Among 11 crystals that contain indium, one with a band gap of 1.48 eV (tolerance 0.07 eV) is sought. Each candidate is calculated in turn with PBE in VASP. Before these calculations, the structures were relaxed using PBEsol. Already available for all candidates is the mean atomic mass:

| candidate | mean atomic mass (u) |
|---|---|
| AlInP2 (P3m1) | 50.94 |
| InPd4 (P-6m2) | 108.10 |
| Ga2InHg3C3 (P-62m) | 99.12 |
| In2BAsP2 (I-4m2) | 62.89 |
| NaIn2AgS4 (I-4) | 61.09 |
| AlIn3O6 (R3) | 46.74 |
| ScAl4GaIn2O12 (P1) | 32.21 |
| Ti4In2NO (P-3m1) | 56.39 |
| AlGaInSb3 (Imm2) | 96.13 |
| GaInS3 (Cc) | 56.14 |
| Ga2In4Sb5P (P3m1) | 103.21 |

For crystals that contain indium, earlier results link a higher mean atomic mass mostly to a smaller band gap. The next candidate is picked accordingly. The first run, for AlIn3O6, gives 1.83 eV. Too high. Next is GaInS3, whose mean atomic mass is higher (56.14 u). Result: 1.34 eV. A straight line through the last two results puts the target at a mean atomic mass of about 53.45 u. Nearest among those left is AlInP2 (50.94 u), which gives 1.50 eV. This is the crystal sought. The search took three runs.